The task is to identify which of 8 crystals of space group I4/mmm has a linear thermal expansion coefficient at 300 K within 1 ×10⁻⁶/K of 7 ×10⁻⁶/K, calculating the linear thermal expansion coefficient at 300 K with PET-OMAD-S in UPET for one candidate at a time.

For each candidate, the bulk modulus is known from earlier calculations:

| candidate | bulk modulus (GPa) |
|---|---|
| Ca2Bi | 32.16 |
| Ca2As | 41.21 |
| Ca2Sb | 35.79 |
| TiGa3 | 104.77 |
| MoSi2 | 200.86 |
| CaCo2Ge2 | 105.20 |
| Sr2ZnN2 | 70.39 |
| Ti2VC3 | 252.12 |

Within crystals of space group I4/mmm, earlier results link a higher bulk modulus to a smaller linear thermal expansion coefficient at 300 K in most cases. Candidates are chosen with this in mind. The search begins with Ca2As, which gives 22 ×10⁻⁶/K. To bring the value down, Ti2VC3 is chosen for its higher bulk modulus of 252.12 GPa. It yields 6 ×10⁻⁶/K. This value matches the target of 7 ×10⁻⁶/K within the tolerance, so the search ends with this crystal.